Finding a crystal with a chosen minimum direct gap among crystals that contain silver

Which of 15 crystals that contain silver had a minimum direct gap of 1.622 eV, within 0.070 eV? To find out, we calculated the minimum direct gap of one candidate at a time, using LDA in GPAW. As a first step, done beforehand, the crystal structures had been relaxed with PBE+D3(BJ).

The table below lists the mean atomic mass of each candidate, which was already known before the search.

```
candidate   structure  mean atomic mass (u)
InAgCl4          C2/m                  60.7
Ag4I3Cl          P3m1                 106.0
AgSbO2           P4mm                  65.4
AgAuCl2O8         R3m                  42.0
AgSbBr4          P2/m                  91.5
LiAgAu2Br8        P-1                  95.7
AgSbBr2F2      Pmn2_1                  71.2
AgBiP2Se6         R-3                  85.3
AgPH2O2          C2/m                  28.8
LuAgH2F2          R3m                  53.8
ScAgBr4          P2/m                  78.7
GaAgBr4          C2/m                  82.9
LaAgTeSe          R3m                 113.3
AgSbP2Se6          C2                  76.5
AgAuI2           P3m1                 139.7
```

Among crystals that contain silver, a higher mean atomic mass had mostly gone together with a smaller minimum direct gap in earlier results. This pattern helped us decide which candidate to try. We began with AgBiP2Se6 and obtained a minimum direct gap of 1.114 eV. Too low. We moved to a crystal with a lower mean atomic mass and chose InAgCl4, at 60.7 u. Its result was 1.630 eV. This was the crystal we had been looking for, so the search stopped here.